**Finding the share of Y replaced by Sc that gives Y4ZrHfO10 (Amm2) a chosen volume per atom**

At which share of Y replaced by Sc does the volume per atom of Y4ZrHfO10 (Amm2) reach 14.5 Å³, within 0.1 Å³? We answer this with calculations using PBE in VASP 6.6.1. For this question, the set of allowed settings is fixed: 0, 25, 50, 75 and 100 %.

At 50 %, the first run gives 14.7 Å³. The value is above the target. With only one run we cannot tell which way to move, so we try 75 %. The result is 14.2 Å³. No available setting meets the tolerance. The settings 50 % and 75 % are neighbours, and the target of 14.5 Å³ falls between their results. Of these, 50 % comes closest, with 14.7 Å³. Linear interpolation between them places the target at about 60 %.